We look for a crystal among 10 crystals that contain titanium with a density of 6.05 g/cm³, to within 0.10 g/cm³. Each run covers one candidate, with PBE in CP2K 2026.2.

The mean atomic mass of each candidate is already known:

```
candidate      structure  mean atomic mass (u)
ZrHfTi2Si2Ge2         Pm                 70.86
KTiSn2O6            Amm2                 42.04
TiTaSi4             F222                 56.86
Ti2SiO6               C2                 24.42
Sr2TiNbO6           I4/m                 41.20
SrTiO3               R3m                 36.70
Ti2SiGe3            C222                 56.95
TiTa4Al18W          Cmmm                 60.05
Ti3SiO8             Cmmm                 24.97
TiNbS4              Cmmm                 44.84
```

Earlier results for crystals that contain titanium show that those with a higher mean atomic mass mostly have a higher density. This guides the choice.

Starting with Ti2SiO6, we obtain a density of 2.33 g/cm³. This is too low, so next is a crystal with a higher mean atomic mass: TiTa4Al18W, with 60.05 u. It gives 6.34 g/cm³. A straight line through the last two results puts the target at a mean atomic mass of about 57.47 u. Of the remaining candidates, Ti2SiGe3 comes nearest (56.95 u) and gives 6.00 g/cm³. That matches the target of 6.05 g/cm³, so this crystal is the one sought. The search ends after three runs.